Screening crystals of space group P-6m2 that contain oxygen for a target volume per atom

Which of 9 crystals of space group P-6m2 that contain oxygen has a volume per atom of 17.14 Å³, within 0.20 Å³? To find out, we calculate the volume per atom for one candidate after another with PET-OMat-S in UPET 0.3.1.

Each candidate's mean atomic mass is known in advance, as shown in the following table.

| candidate | mean atomic mass (u) |
|---|---|
| La2ScFeO6 | 47.5 |
| Ag2GePbO4 | 69.9 |
| LaLuO3 | 72.4 |
| BaV2PbO6 | 54.2 |
| MgHfCu2O4 | 49.2 |
| La2MoN2O2 | 62.0 |
| BaMn2PbO6 | 55.0 |
| BaSrV2O6 | 42.3 |
| BaCaMn2O6 | 38.3 |

The choice is guided by a pattern seen in earlier results for crystals of space group P-6m2 that contain oxygen: a higher mean atomic mass mostly comes with a larger volume per atom. For BaMn2PbO6, the first candidate, the calculation yields 13.91 Å³. Below target. A candidate with a higher mean atomic mass is taken: LaLuO3, mean atomic mass = 72.4 u, giving 20.01 Å³. Drawing a straight line through the two latest results suggests a mean atomic mass of roughly 64.2 u. The closest remaining crystal is La2MoN2O2, at 62.0 u, which yields 15.74 Å³. The linear estimate from the last two results is a mean atomic mass of about 65.4 u, so we take Ag2GePbO4, whose mean atomic mass of 69.9 u is nearest among those left. It gives 16.63 Å³. The search ends here without a match. Going by the results so far and the rule that guided the search, the crystal we are after should have a mean atomic mass between 69.9 u and 72.4 u, but none of the candidates we have not yet tried falls in that range. The closest result came from Ag2GePbO4, at 16.63 Å³.